### CaY2CrO6 (R-3): determination of the biaxial strain in the (0001) plane required for a specified volume per atom

This memo sets out a search for the biaxial strain in the (0001) plane giving CaY2CrO6 (R-3) a volume per atom of 12.088 Å³ within 0.030 Å³, using PBEsol calculations in VASP 6.6.1. For this study, calculations are possible at -3, -2, -1 and 0 % and at no other setting.

Starting at 0 %, the value obtained is 12.445 Å³. The result stands too high, and stretching a crystal usually gives it more volume. On that basis -2 % is chosen next and gives 12.090 Å³. That is close enough to the target, and the search stops at this point.